Runs with HSE06@PBE in GPAW are used to locate the strain along [0001] under uniaxial stress at which the band gap of AlGa2InO6 (R3) equals 4.035 eV, within 0.008 eV. Before these calculations, each structure was relaxed with PBE. Available settings for the runs: -2, -1, 0, +1 and +2 %. No other values can be run.

At +1 % the first run gives 3.992 eV.

The value is below the target, and the direction is not yet known. Second run at -1 % gives 4.072 eV.

A straight line through the last two runs reaches the target at about -0.1 %. Nearest available setting 0 %: 4.037 eV.

That meets the target 4.035 eV within tolerance. Search stopped after three runs.